We searched 9 crystals of space group Imma for a crystal whose lattice thermal conductivity at 300 K equals 14.4 W/(m K) to within 0.3 W/(m K), calculating one candidate at a time with r2SCAN in the unnamed plane-wave code. The search was guided by the known mean atomic mass of each candidate, given in the table below.

| candidate | mean atomic mass (u) |
|---|---|
| Zn2SnO4 | 44.78 |
| PtSnS4 | 73.67 |
| PtSnSe4 | 104.95 |
| MgGaInO4 | 38.98 |
| InGaZnO4 | 44.85 |
| GaInCdO4 | 51.56 |
| Ca2SnO4 | 37.55 |
| Mg2SnO4 | 33.05 |
| Cd2SnO4 | 58.22 |

Earlier results for crystals of space group Imma had shown a tendency for those with a higher mean atomic mass to have a lower lattice thermal conductivity at 300 K, and the search made use of this. The initial candidate, PtSnSe4, gave a lattice thermal conductivity at 300 K of 8.5 W/(m K). The value was below the target. A crystal with a lower mean atomic mass, PtSnS4 at 73.67 u, was calculated next and yielded 14.5 W/(m K). This matched the target of 14.4 W/(m K) within the tolerance, so this crystal was the one being looked for.